Among 11 crystals of space group R-3, one was sought whose Debye temperature came to 499.2 K, to within 10.0 K. The candidates were calculated one by one with SevenNet-0, using SevenNet 0.13.0. The mean nearest-neighbour distance of each candidate was known from earlier calculations and is listed in the following table.

```
candidate  mean nearest-neighbour distance (Å)
MgCuO3                                  1.9524
La2ZrPbO6                               2.2250
NbCo10Mo                                2.4958
Lu2YAlO6                                2.0370
La3Au4                                  3.0665
InFeO3                                  2.0380
BaSbO3                                  2.2323
ScFeO3                                  2.0229
CaAl2SnO6                               1.9628
NaAuC2N2                                1.5432
La2AlGaO6                               2.0355
```

Earlier results for crystals of space group R-3 had shown that those with a larger mean nearest-neighbour distance mostly had a lower Debye temperature, and this guided the choice.

The search began with CaAl2SnO6, which gave 543.8 K. Since the result was too high, the search moved to InFeO3, a crystal with a larger mean nearest-neighbour distance of 2.0380 Å. Its value was 462.2 K. This was too low, so a crystal with a smaller mean nearest-neighbour distance was taken next: ScFeO3, whose mean nearest-neighbour distance was 2.0229 Å. It gave 594.7 K. The result exceeded the target, and a candidate with a larger mean nearest-neighbour distance was chosen, Lu2YAlO6 at 2.0370 Å. This gave 442.5 K. The value lay below the target. The next candidate therefore had a smaller mean nearest-neighbour distance: La2AlGaO6, with 2.0355 Å, which gave 496.7 K. With this, the crystal in question had been found, and the search concluded.